## Searching crystals with the half-Heusler structure for a crystal with the wanted minimum optical phonon frequency

The task is to find, among 9 crystals with the half-Heusler structure, one whose minimum optical phonon frequency is 114.8 cm⁻¹, within 3.0 cm⁻¹. I calculate candidates one by one with PBEsol in VASP. Each candidate's mean atomic mass, already known beforehand, is in the table below.

```
candidate,mean atomic mass (u)
YPtBi,164.3
YPtAs,119.6
InNiSn,97.4
LiCuBi,93.2
MgAgP,54.4
YPtSb,135.2
TiCoP,45.9
NiCuPt,105.8
ZrAlAu,105.1
```

The choice follows a trend from earlier results for crystals with the half-Heusler structure: a higher mean atomic mass mostly comes with a lower minimum optical phonon frequency.

NiCuPt goes first, at 149.5 cm⁻¹.

Too high, so I move to a higher mean atomic mass. YPtAs has 119.6 u and comes out at 124.0 cm⁻¹.

The linear estimate from the last two results points to a mean atomic mass of about 124.6 u. YPtSb is nearest among those left, with 135.2 u, and comes out at 132.3 cm⁻¹.

With YPtSb, the result gets worse instead of better, so the mean atomic mass does not settle everything. Since the result lies above the target, I pick YPtBi, whose mean atomic mass is higher at 164.3 u. It gives 116.3 cm⁻¹.

That is within the tolerance, so this is the crystal the search was for.